Which of 9 films that contain arsenic has an ionisation energy of 3.9 eV within 0.1 eV? Candidates are calculated one after the other with rev-vdW-DF2 in CP2K 2026.2. The input structures were relaxed with PBE prior to this work.

Values of band gap for each candidate, from earlier calculations, are listed below.

\begin{tabular}{lrrr}
\hline
candidate & crystal structure & film & band gap (eV) \\
\hline
CaGa2As2(11-20) & R-3m & 8.1 Å & 0.16 \\
Al2In3Sb3As2(100) & Imm2 & 4.4 Å & 0.98 \\
Ga5AsP4(010) & Cm & 3.9 Å & 1.81 \\
AlInAsP(11-20) & P3m1 & 4.1 Å & 1.86 \\
In5As3P2(11-20) & R3m & 8.6 Å & 0.88 \\
Al2GaSbAs2(11-20) & P3m1 & 8.4 Å & 0.96 \\
Ga4InAs2P3(11-20) & R3m & 6.0 Å & 0.50 \\
Al2Ga2Sb3As(11-20) & R3m & 10.8 Å & 0.62 \\
AlIn2AsP2(010) & Imm2 & 12.4 Å & 1.12 \\
\hline
\end{tabular}

In earlier results for films that contain arsenic, band gap and ionisation energy mostly increase together. Candidates are chosen accordingly. The search starts with Ga5AsP4(010), which gives 5.5 eV. Since the value is above the target, CaGa2As2(11-20) is chosen next for its smaller band gap of 0.16 eV. It yields 3.9 eV. With 3.9 eV, CaGa2As2(11-20) meets the target. No further candidates are calculated.